# A worked search through crystals that contain oxygen for a given volume per atom

Among 16 crystals that contain oxygen, the one with a volume per atom of 25.19 Å³ is to be found, to within 0.60 Å³. The candidates are calculated one at a time in VASP 6.6.1 with PBE. For all candidates, the mean atomic mass is known in advance. It is given in the table below.

| candidate | structure | mean atomic mass (u) |
|---|---|---|
| Bi2O | I4/mmm | 144.65 |
| Bi3O | P1 | 160.73 |
| AlO4 | I4/m | 18.20 |
| Cd3CuO | P1 | 83.36 |
| YZr2O2 | I4/mmm | 60.67 |
| AlO | Pm-3m | 21.49 |
| NiO | Fmm2 | 37.35 |
| SrO | rock salt | 51.81 |
| Ca2Ag2O | Fd-3m | 62.38 |
| Cu5SnO2 | P-3m1 | 58.55 |
| TaAl3O | R-3m | 55.58 |
| Ti3NO2 | P-62m | 31.60 |
| Ti4N3O | Pm-3m | 31.19 |
| FeAl2O4 | spinel | 24.83 |
| Bi2Te2O3 | P-6m2 | 103.02 |
| Mg2O | R-3m | 21.54 |

Earlier results for crystals that contain oxygen show that those with a higher mean atomic mass mostly have a larger volume per atom. This is used to guide the choice of the next candidate.

To begin with, the volume per atom of AlO is calculated. It is 10.29 Å³. The result lies below the target. For this reason Bi2Te2O3 is taken next, as its mean atomic mass is higher (103.02 u). A value of 23.34 Å³ is obtained. A higher mean atomic mass should bring the value up, so Bi2O is chosen, with 144.65 u. Its result is 25.01 Å³. This result lies within the tolerance, and the search among the crystals is stopped here after three runs.